The aim is the pressure giving FeRu (Cmmm) a lattice parameter a of 2.829 Å, within 0.003 Å, found by PBE calculations in VASP. Results are available solely for 0, 4, 8, 12 and 16 GPa.

Run one, at 8 GPa, gives 2.819 Å.

The result is too low, and because pressure usually shortens the lattice parameters, the correction points toward 4 GPa. The run there gives 2.835 Å.

Neither 4 GPa nor 8 GPa, adjacent among the available settings, gives a result within the tolerance of the target value, although the target of 2.829 Å lies between them. The best available is 4 GPa, at 2.835 Å. The straight line joining the two results meets the target at about 5.5 GPa.